**Finding the pressure that gives InCuO2 (P4mm) the wanted density of states near the Fermi level**

This entry searches for the pressure at which the density of states near the Fermi level of InCuO2 (P4mm) is 0.259 states/eV per atom, allowing 0.002 states/eV per atom. PBEsol calculations in GPAW supply the values. All structures had first been relaxed using PBE. The setup allows runs at 0, 4, 8, 12 and 16 GPa, with no settings in between or beyond these.

The first run, at 0 GPa, gives 0.368 states/eV per atom. The starting point was the extreme setting, and the value it produced was too high. Because no setting lies further out, the remaining candidates are all on one side. Running 4 GPa gives 0.294 states/eV per atom. That moved toward the target without reaching it. Going further, to 8 GPa, gives 0.266 states/eV per atom. Still short of the target in the same direction. The run at 16 GPa gives 0.253 states/eV per atom. From the last two runs, a linear estimate gives 12.3 GPa. The closest setting available is 12 GPa, and it gives 0.259 states/eV per atom. This lies within the tolerance of the target, so the search ends here.